### The volume per atom of crystals with the zinc-blende structure: looking for a match

Here we ask which of 11 crystals with the zinc-blende structure comes within 1.0 Å³ of a volume per atom of 9.4 Å³. Calculations with LDA in VASP are run for one candidate after another. We already know the mean atomic mass of all candidates, as the following table shows.

| candidate | mean atomic mass (u) |
|---|---|
| CrN | 33.0 |
| PbTe | 167.4 |
| HfGe | 125.6 |
| LaBi | 173.9 |
| HgSe | 139.8 |
| LaN | 76.5 |
| HfB | 94.7 |
| CoO | 37.5 |
| IrP | 111.6 |
| RbBr | 82.7 |
| GaF | 44.4 |

Among crystals with the zinc-blende structure, a higher mean atomic mass usually goes with a larger volume per atom, according to earlier results. This helps us decide which candidate to try next.

1. Our first calculation is for RbBr, with a result of 51.9 Å³.
2. We are too high, which points to a crystal with a lower mean atomic mass. With 37.5 u, CoO fits, and it gives 9.8 Å³.

With that, this crystal meets the target of 9.4 Å³, and no further candidates need checking.